Which of 8 crystals of space group C222 comes to a band gap of 0.86 eV, within 0.20 eV, was determined through successive mBJ calculations in VASP 6.6.1, one candidate per run. The underlying structures are those obtained from an earlier relaxation with PBE. Each candidate's mean atomic mass, which is known in advance, appears in the following table.

| candidate | mean atomic mass (u) |
|---|---|
| W2MoSi6 | 70.2 |
| Ga6P5N | 48.9 |
| Ti2SnO6 | 34.5 |
| Al6P5N | 27.6 |
| In6P5N | 71.5 |
| Si2CO6 | 18.2 |
| In3AsP2 | 80.2 |
| ZrSi2O6 | 27.0 |

For crystals of space group C222, earlier calculations indicate that the band gap is mostly smaller where the mean atomic mass is higher. The search made use of this.

For ZrSi2O6, the first crystal calculated, the band gap is 6.31 eV. The result lies above the target, and the search moves to a higher mean atomic mass. For In6P5N (71.5 u) the calculation yields 0.81 eV. Its result meets the target of 0.86 eV within the tolerance, which identifies it as the crystal sought.